Searching crystals that contain molybdenum for a wanted maximum zone-centre phonon frequency without LO shift

Among 12 crystals that contain molybdenum, which one reaches a maximum zone-centre phonon frequency without LO shift of 361 cm⁻¹, within 20 cm⁻¹? We calculate the maximum zone-centre phonon frequency without LO shift with PET-OMat-S+D3(BJ) in UPET 0.3.1, candidate by candidate. Earlier calculations give the volume per atom of each candidate. The table lists these values.

| candidate | volume per atom (Å³) |
|---|---|
| MoSe2 (P6_3/mmc) | 19.78 |
| NaLaMgMoO6 (F-43m) | 11.94 |
| Mo2TeS3 (Cm) | 19.17 |
| WMoTe2S2 (P-6m2) | 20.53 |
| MoTeS (R3m) | 20.34 |
| Mo4Te3Se4S (P3m1) | 21.00 |
| WMoTe2S2 (Cm) | 21.39 |
| MoSeS (P6_3mc) | 18.50 |
| MoS2 (P6_3/mmc) | 17.48 |
| V2WMoO10 (P-4) | 13.62 |
| RbLaMgMoO6 (F-43m) | 12.57 |
| Mo2TeS3 (P3m1) | 18.91 |

Earlier results on crystals that contain molybdenum help here. Where the volume per atom is larger, the maximum zone-centre phonon frequency without LO shift is mostly lower. The next candidate is chosen on this basis.

First candidate: NaLaMgMoO6, with a maximum zone-centre phonon frequency without LO shift of 852 cm⁻¹.

Too high. The next choice is MoSe2, whose volume per atom is larger, at 19.78 Å³. Its result is 349 cm⁻¹.

MoSe2 gives 349 cm⁻¹, close enough to 361 cm⁻¹. We stop here, after two runs.